We search 13 crystals that contain manganese for a mean nearest-neighbour distance of 2.74 Å, within 0.01 Å. The calculations use r2SCAN in VASP. One candidate is done at a time.

The mean atomic mass of each candidate is already known:

\begin{tabular}{lrr}
\hline
candidate & structure & mean atomic mass (u) \\
\hline
MnAl2Re3 & Amm2 & 111.3 \\
MnPtP & half-Heusler & 93.7 \\
MnNF & Pmn2\_1 & 29.3 \\
MnFeSb & P-62m & 77.5 \\
Mn3ZnTe4 & P-43m & 92.6 \\
TiMnAlPt & F-43m & 81.2 \\
Mn3Fe3Sb2P & P-6 & 67.4 \\
MnNi6Pt5 & P4/mmm & 115.2 \\
MnGaPt2 & Heusler & 128.7 \\
Sc4MnZnSe8 & F-43m & 66.6 \\
Mn4Ga5Ni & P4/mmm & 62.7 \\
MnCoPdPt & Pmm2 & 103.8 \\
MnFePt6 & P4/mmm & 160.2 \\
\hline
\end{tabular}

Among crystals that contain manganese, earlier results link the two properties. When the mean atomic mass is higher, the mean nearest-neighbour distance is mostly larger. The choice follows this.

The first candidate is MnFeSb. Its mean nearest-neighbour distance comes out at 2.63 Å.

Since the result is too low, the next candidate has a higher mean atomic mass. This is MnPtP, with 93.7 u. Its result: 2.53 Å.

For MnPtP the value went the wrong way. The rule of thumb failed here. The mean atomic mass is not the only factor. The search continues. Since the result is too low, the next candidate has a higher mean atomic mass. This is MnGaPt2, with 128.7 u. Its result: 2.68 Å.

The result is below the target. So the next pick is MnFePt6, with a higher mean atomic mass of 160.2 u. It gives 2.74 Å.

That is close enough to 2.74 Å. This crystal is the answer.